Using PBEsol in Quantum ESPRESSO, we look for the thickness of a film with (10-10) faces that brings the work function of ScAuGe (P6_3mc) to 4.880 eV, with a tolerance of 0.010 eV. The available settings are limited to 3.7, 7.5, 11.2 and 14.9 Å.

At 11.2 Å, the first calculation yields 4.849 eV. Too low so far. To see which way the value moves, we make a second run at 14.9 Å, which gives 4.873 eV. The search is complete after two runs. The setting 14.9 Å gives 4.873 eV, which meets the target of 4.880 eV.